For K3NaCr2O8 (P-3m1), the aim was to find the strain along [0001] under uniaxial stress at which the birefringence reaches 0.0185, to within 0.0004. The calculations were made with PBE in VASP 6.6.1. The calculations can only be carried out at -3, -2, -1 and 0 %, so the answer is limited to these settings.

I began at -2 %, which gave 0.0160.

Since the value was too low and the direction was not yet known, I made a second run at -3 %, obtaining 0.0187. With this result the target is met within the tolerance, after two runs.